The aim is to find the pressure at which the density of ScAlN2 (R3m) reaches 3.60 g/cm³, within 0.01 g/cm³. This is determined by calculations with LDA in CP2K 2026.2. No settings other than 0, 4, 8 and 16 GPa are accessible to calculation.

At 0 GPa, the first run yields 3.45 g/cm³. At this stage the result was too low. It is known that pressure raises the density. Accordingly, the search moved to 8 GPa, where the calculated value was 3.60 g/cm³. This satisfies the tolerance. In total the search comprised two runs.